### Screening crystals of space group P-3m1 that contain chlorine for a target elastic constant C13

The question is which of 9 crystals of space group P-3m1 that contain chlorine has an elastic constant C13 of 44.0 GPa, within 1.0 GPa. The elastic constant C13 is calculated one candidate at a time with PET-OMAD-S in UPET. Earlier calculations give the formation energy for every candidate. The following table lists them.

| candidate | formation energy (eV/atom) |
|---|---|
| Cs2ScCuCl6 | −1.840 |
| Na2CuCl3 | −1.284 |
| Sc3Si2Cl | −0.906 |
| Na2InCl3 | −1.461 |
| Na2HgCl3 | −1.227 |
| Sc3Ge2Cl | −1.013 |
| Sc3C2Cl | −1.072 |
| Cs2AlCuCl6 | −1.583 |
| Y3Si2Cl | −1.034 |

Earlier results indicate a rule for crystals of space group P-3m1 that contain chlorine. Those with a higher formation energy mostly show a higher elastic constant C13. The search relies on this rule. First, Cs2AlCuCl6 is calculated. The result is 5.1 GPa. Too low, so we move to a higher formation energy. The candidate is Sc3Ge2Cl, at −1.013 eV/atom. The calculation yields 28.5 GPa. The result falls short of the target. So we choose Sc3Si2Cl, whose formation energy is higher at −0.906 eV/atom. Its result is 43.4 GPa. The tolerance is met by this crystal. The search took three runs in total.